Which of 12 films with (11-20) faces has a surface energy of 0.8 J/m², within 0.1 J/m²? We calculate the surface energy for one candidate at a time with PET-OMAD-S+D3(BJ) in UPET. For each candidate, the mean nearest-neighbour distance is available from previous calculations and is listed below.

| candidate | crystal structure | film | mean nearest-neighbour distance (Å) |
|---|---|---|---|
| Al5As2P3(11-20) | R3m | 7.9 Å | 2.35 |
| CdSnO3(11-20) | R-3 | 8.2 Å | 2.06 |
| ScGaN2(11-20) | P3m1 | 6.7 Å | 1.92 |
| YScInN3(11-20) | P3m1 | 10.1 Å | 2.17 |
| ZnCdSeS(11-20) | R3m | 4.1 Å | 2.33 |
| MgZnO2(11-20) | R-3m | 6.1 Å | 2.00 |
| CdPbTeSe(11-20) | P3m1 | 9.2 Å | 2.70 |
| Al3As2P(11-20) | P3m1 | 9.9 Å | 2.38 |
| Al2GaAs3(11-20) | P3m1 | 6.0 Å | 2.43 |
| AlN(11-20) | wurtzite | 9.3 Å | 1.84 |
| MgZnSeS(11-20) | R3m | 8.0 Å | 2.33 |
| Bi4Te3(11-20) | R-3m | 11.2 Å | 3.01 |

Within films with (11-20) faces, earlier results show the mean nearest-neighbour distances and surface energies mostly moving in opposite directions, with a larger mean nearest-neighbour distance usually meaning a lower surface energy. This is what guides our choice.

1. We start with YScInN3(11-20), which gives 2.7 J/m².
2. The value is too high. Bi4Te3(11-20) has a larger mean nearest-neighbour distance, namely 3.01 Å, so it comes next, giving 0.8 J/m².

So this is the crystal in question, and no further candidates need to be checked.